Progress report: searching crystals that contain manganese for a chosen shear modulus

We are looking for a crystal among 13 crystals that contain manganese whose shear modulus is 216.8 GPa, to within 3.0 GPa. Each candidate is calculated with PET-OMat-S in UPET, one after the other. Earlier calculations already give the volume per atom for every candidate. These values are collected here.

```
candidate               volume per atom (Å³)
Ti3TaMn4 (Fmmm)                        13.55
Zr3Mn (P4/mmm)                         19.57
LuMnCoSi2 (I-4m2)                      14.78
Li6MnCoN4 (I222)                        9.03
ZrMnInAu (P4mm)                        19.32
MnFe3Co2Ni2 (Fmmm)                     11.63
Sr3VMnO8 (R3m)                         14.47
MnMoB8 (P2/m)                           7.90
Mn4Al4Co3NiSi4 (P-43m)                 11.20
MnFeCo2 (I-4m2)                        10.90
MnCuRh2F12 (P-1)                       12.99
MnCoNiPt (Pmmm)                        12.52
MnFeSb (P-62m)                         15.78
```

For crystals that contain manganese, previous results suggest that the volume per atom and the shear modulus tend to move in opposite directions: a larger volume per atom mostly means a lower shear modulus. The search makes use of this.

The first candidate is MnFeSb, and its shear modulus comes out as 18.9 GPa. The target lies higher, so we went to a crystal with a smaller volume per atom: MnMoB8, at 7.90 Å³, which gives 217.6 GPa. That matches the target of 216.8 GPa within the tolerance, and the search ends after two runs.